# Tuning the volume per atom of Ti3NbC4 (Pmmm) by biaxial strain in the (001) plane

Ti3NbC4 (Pmmm): which biaxial strain in the (001) plane gives a volume per atom of 10.367 Å³, to within 0.040 Å³? Calculations with PBEsol in VASP 6.6.1 should answer this. Only -2.4, -1.2, 0, +1.2 and +2.4 % can be run, and nothing else is available.

At 0 % the result is 10.201 Å³.

+2.4 % next, because the value is too low and stretching a crystal usually gives it more volume. Result: 10.565 Å³.

The last two runs, joined by a straight line, meet the target at roughly +1.1 %. Using +1.2 %, the nearest available, gives 10.381 Å³.

That meets the target of 10.367 Å³ within tolerance. No further runs needed.

Each of the runs above appears in the following table, in chronological order.

\begin{tabular}{lr}
\hline
strain (\%) & volume per atom (Å³) \\
\hline
0 & 10.201 \\
2.4 & 10.565 \\
1.2 & 10.381 \\
\hline
\end{tabular}